Using PBEsol in VASP, we look for the biaxial strain in the (001) plane at which the density of IrRuSiGe (P4mm) comes to 12.318 g/cm³, with a tolerance of 0.010 g/cm³. We can only run the calculations at -1, -0.5, 0, +0.5 and +1 %.

We begin with a run at 0 %, which gives 12.198 g/cm³.

So far the result is too low. We know that stretching a crystal usually lowers its density. This points to −1 %, which yields 12.315 g/cm³.

Since the value is within the tolerance, the search ends.